Target: a transverse strain of −0.48 % for ZrTiPb2O6 (Pmm2), within 0.05 %. The strain along [001] under uniaxial stress is varied in PET-OMat-S runs with UPET. The only available settings are -2, -1, +1 and +2 %.

The search starts at +1 %, which gives −0.22 %.

The value so far is too high. Since a crystal that is stretched in one direction usually shrinks across it, the next run uses +2 %, which gives −0.45 %.

The target, −0.48 %, is reached within tolerance, so the search ends here after two runs.